### Search over biaxial strain in the (0001) plane for a set in-plane stress in CuSe (P6_3/mmc)

Question: which biaxial strain in the (0001) plane brings the in-plane stress of CuSe (P6_3/mmc) to 2.32 GPa, within 0.60 GPa? Method: LDA in GPAW 26.7.0. The choice of setting is limited to -2.4, -1.2, +1.2 and +2.4 %.

The search starts at +2.4 %. The result there is 4.94 GPa.
The value so far is too high. It is known that more stretching needs more tensile stress. The next setting is therefore −1.2 %. It gives −2.96 GPa.
The next setting comes from a straight line through the last two runs, which gives about +1.2 %. The nearest available choice is +1.2 %. The run there gives 2.63 GPa.
This is within the tolerance of the target. The search ends.